### The share of Hf replaced by Ti at which ZrHf3O8 (I-42m) reaches a chosen density

We look for the share of Hf replaced by Ti that brings the density of ZrHf3O8 (I-42m) to 8.0 g/cm³, allowing a deviation of 0.2 g/cm³. The runs are r2SCAN calculations carried out in VASP 6.6.1. Calculations are available only at 0, 33.3, 66.7 and 100 %, so the answer has to be chosen from among these settings.

We begin at 100 % and obtain 4.9 g/cm³. We started at one end of the available settings, and the value there is too low. Only the settings on the opposite side can help, so the next run uses 66.7 % and yields 6.4 g/cm³. A linear estimate based on the last two runs gives about 31 %. The nearest possible setting, 33.3 %, yields 7.9 g/cm³. The result agrees with 8.0 g/cm³ to within the tolerance, and no further runs are needed.

Taken together, the runs described so far are these, listed in the order in which they were performed:

```
share replaced (%)  density (g/cm³)
100                             4.9
66.7                            6.4
33.3                            7.9
```